At what strain along [100] under uniaxial stress is the minimum direct gap of Rb2CaHfSe4 (C2/m) equal to 0.945 eV, within 0.005 eV? PBEsol calculations in GPAW give the answer. The search is limited to 0, +1.2, +2.4 and +3.6 %, as runs at other settings are not possible.

The search starts at +2.4 %, with a result of 0.905 eV. The value is below the target. With one run the direction is unknown, so a second run follows at 0 %. It gives 0.980 eV. By a straight line through the last two points, the target lies at about +1.1 %. +1.2 % is the nearest setting and gives 0.942 eV. Close enough to the target. Search finished after three runs.